### Adjustment of the lattice parameter c of GaInAsP (Pmm2) by variation of pressure

For GaInAsP (Pmm2), the pressure was sought at which the lattice parameter c equals 5.8725 Å to within 0.0030 Å, using UPET 0.3.1 with PET-OMat-S. The runs are restricted to the settings 0, 0.5, 1 and 2 GPa.

At 0 GPa, the first calculation yielded 5.8877 Å. It is known that pressure usually shortens the lattice parameters. Because the current value is too high, 1 GPa was chosen next, and it yielded 5.8578 Å. A straight line through the last two runs reaches the target at about 0.51 GPa. The nearest available setting, 0.5 GPa, gave 5.8724 Å. The required value of 5.8725 Å is reproduced within the tolerance. No further settings were tried.